For WO3 (P4/nmm), I searched for the biaxial strain in the (110) plane that gives a density of 6.975 g/cm³, within 0.040 g/cm³. The runs used PBEsol in SIESTA. I can only run it at -4.5, -3, -1.5 and 0 %.

Starting at 0 %, I got 6.903 g/cm³. The current value is too low. The relevant fact here is that stretching a crystal usually lowers its density. Following it, the next setting is -3 %. That run gives 7.302 g/cm³. Since the target falls between -3 % and 0 %, I tried -1.5 %. That gives 7.098 g/cm³. The search ends without a match. The results for -1.5 % and 0 % bracket 6.975 g/cm³, and there is no setting between these two. Still, neither is close enough. I would report 0 %, which gives 6.903 g/cm³ and is the closer of the two. A linear estimate puts the crossing at about -0.6 %.

Here are all the runs, in the order I made them.

```
strain (%)  density (g/cm³)
0                     6.903
-3                    7.302
-1.5                  7.098
```